# Search over share of K replaced by Na for a set mean nearest-neighbour distance of KH (rock salt)

Aim: find the share of K replaced by Na at which KH (rock salt) has a mean nearest-neighbour distance of 2.80 Å (tolerance 0.02 Å). Method: PBEsol, run in SIESTA. Calculations are limited to the settings 0, 25, 50, 75 and 100 %.

The first calculation, at 50 %, comes out at 2.63 Å. Since the value is too low and one run cannot show the trend, a run at 25 % follows. It gives 2.73 Å.

The last two runs, joined by a straight line, meet the target at roughly 8 %. Using 0 %, the nearest available, gives 2.80 Å. Inside the tolerance, so search finished. Total: three runs.